Objective: find the share of Se replaced by Te at which the lattice parameter b of Ga2SeS (single layer) reaches 6.36 Å within 0.01 Å. Each run is a PBEsol calculation in GPAW. Runs are available only at the following settings: 0, 25, 50, 75 and 100 %.

At 25 %, the calculated value is 6.42 Å. Since the value exceeds the target and a single point gives no slope, a run at 50 % follows. Result: 6.48 Å. The last two results, joined by a straight line, put the target near 0 %. The run is made at 0 %, the closest available setting, and gives 6.37 Å. This is within the tolerance, and the search ends.